Search over the biaxial strain in the (10-10) plane for a target density of InN (wurtzite)

This search looked for the biaxial strain in the (10-10) plane that gave InN (wurtzite) a density of 6.964 g/cm³, within 0.020 g/cm³. The density was calculated with AM05, using SIESTA. Calculations could be done only for the settings -4.5, -3, -1.5 and 0 %, and no values between or beyond these were available.

The first setting tried was 0 %, and the result was 6.734 g/cm³. At this point the value was too low. From physics, stretching a crystal usually lowers its density. Following this, -1.5 % was run next and gave 6.850 g/cm³. A linear estimate based on the last two runs gave about -3.0 %. The run at the nearest available setting, -3 %, gave 6.967 g/cm³. The result was within the tolerance, and the search ended here after three runs.